Which biaxial strain in the (010) plane gives Al5InAs4P2 (Pmm2) a mean nearest-neighbour distance of 2.387 Å? The tolerance is 0.002 Å. Runs with GFN1-xTB in tblite 0.8.0 settle this. Each run must use one of the settings -2.4, -1.2, 0, +1.2 and +2.4 %.

The first run, at -1.2 %, gives 2.398 Å.
The result up to now is too high. The relevant fact is that stretching a crystal usually moves its atoms apart. This points toward -2.4 %. At -2.4 % the value is 2.387 Å.
This value counts as a match for the target of 2.387 Å. The search ends here.